### Screening of crystals of four elements for effective hole mass

The search seeks, among 13 crystals of four elements, one with an effective hole mass of 1.51 mₑ to within 0.05 mₑ, calculating each candidate in turn with r2SCAN in VASP 6.6.1.

Earlier calculations provide the band gap for every candidate, as shown below.

| candidate | structure | band gap (eV) |
|---|---|---|
| Zn3Cd3TeS5 | P3m1 | 0.68 |
| Mg4SnSe3S2 | R-3m | 1.29 |
| CaHfAl2O6 | P4/mmm | 2.61 |
| Cd2Sn2AsP3 | C2 | 0.56 |
| Ge4Sn3Te6Se | Cm | 0.45 |
| AlGaAg2Se4 | I-4 | 1.28 |
| ZrSi2GeO8 | C2/m | 3.61 |
| AlB4As4N | R3m | 1.06 |
| ZrSnSe2S2 | P-4 | 1.38 |
| Si3Ge2CN8 | Pm | 1.89 |
| ScAg2AsS4 | P2/m | 0.40 |
| AlIn3As2P2 | Cmm2 | 1.12 |
| AlInB2P4 | Amm2 | 0.66 |

For crystals of four elements, earlier results indicate that the effective hole mass mostly rises with the band gap: a larger band gap usually means a larger effective hole mass. This informs the selection. The first calculation, of Si3Ge2CN8, yields 1.16 mₑ. Too low, so the search turns to a larger band gap, choosing CaHfAl2O6 (2.61 eV), which gives 0.83 mₑ. The value for CaHfAl2O6 runs against the expected trend, and band gap alone does not determine the outcome. To raise the result, ZrSi2GeO8, with a larger band gap of 3.61 eV, is calculated next: 1.51 mₑ. It is thus the crystal sought, found after three runs.